**Finding the share of Te replaced by S that gives Bi2Te3 (single layer) a chosen lattice parameter a**

For Bi2Te3 (single layer), the share of Te replaced by S is sought at which the lattice parameter a comes to 4.43 Å (within 0.02 Å). The runs use PET-OMat-S in UPET. Only the settings 0, 33.3, 50, 83.3 and 100 % are available for runs.

At 50 % the first run gives 4.24 Å. The value is below the target, but one run cannot show the direction. At 83.3 % the result is 4.13 Å. The step went in the wrong direction. A run on the other side, at 33.3 %, yields 4.32 Å. A linear estimate from the last two runs gives about 4 %. The next run uses the nearest setting, 0 %, and gives 4.44 Å. This matches the target of 4.43 Å within the tolerance, so the search ends after four runs.